### Picking out one of the crystals that contain manganese by its Fermi velocity

The search covers 9 crystals that contain manganese, looking for a Fermi velocity of 2.7 ×10⁵ m/s within 0.1 ×10⁵ m/s, and each candidate is calculated individually with TPSS in VASP.

For each candidate, the mean nearest-neighbour distance is known from previous calculations and is shown below.

\begin{tabular}{lrr}
\hline
candidate & structure & mean nearest-neighbour distance (Å) \\
\hline
MnGaPd2 & Heusler & 2.659 \\
Mn2CoPt & P4/mmm & 2.538 \\
MnCo & CsCl type & 2.448 \\
MnFeCoPt & P4mm & 2.509 \\
MnRh2Sn & Heusler & 2.703 \\
MnGaPt2 & Heusler & 2.674 \\
MnAlCu2 & Heusler & 2.543 \\
MnCoPdPt & P4mm & 2.524 \\
MnNi3 & Cu3Au type & 2.494 \\
\hline
\end{tabular}

In earlier results for crystals that contain manganese, those with a larger mean nearest-neighbour distance have mostly had a higher Fermi velocity as well, and this guides the choice here.

The search begins with Mn2CoPt, for which the Fermi velocity is 3.7 ×10⁵ m/s.

As the result lies above the target, the search continues with MnNi3, where the mean nearest-neighbour distance is smaller at 2.494 Å, and obtains 2.7 ×10⁵ m/s.

Since this meets the target value 2.7 ×10⁵ m/s, the search is finished.